At which biaxial strain in the (001) plane does the density of Ti3V3C2N4 (C2/m) reach 5.78 g/cm³, within 0.02 g/cm³? This is determined by calculations with PBE in VASP. No settings other than -2.4, -1.2, 0, +1.2 and +2.4 % were considered in the calculations.

The first run, at 0 %, gives 5.58 g/cm³. The next run used -2.4 %, which gave 5.78 g/cm³. This setting was chosen on the side indicated by physics, since stretching a crystal usually lowers its density and the preceding value was too low. The deviation from the target is within the tolerance. The search was therefore closed.